The question is simple: for which biaxial strain in the (11-20) plane does the Fermi velocity of BaSi2 (CdI2 type) come to 5.88 ×10⁵ m/s, within a margin of 0.01 ×10⁵ m/s? Calculations with r2SCAN+D3(BJ) in GPAW supply the answer. The structures used here come from an earlier relaxation with r2SCAN, a different method from the one used for the values. Only certain settings are open to the calculations here, namely -1.5, -0.75, 0, +0.75 and +1.5 %.

The opening run is made at 0 % and returns 5.83 ×10⁵ m/s.

Too low, then. Since one result says nothing about the direction of change, a further run follows at -1.5 %, producing 5.95 ×10⁵ m/s.

Drawing a straight line through the two most recent results puts the target near -0.62 %. We run at -0.75 %, the closest setting on offer, and get 5.88 ×10⁵ m/s.

This falls within the tolerance of the target, and the search ends after three runs.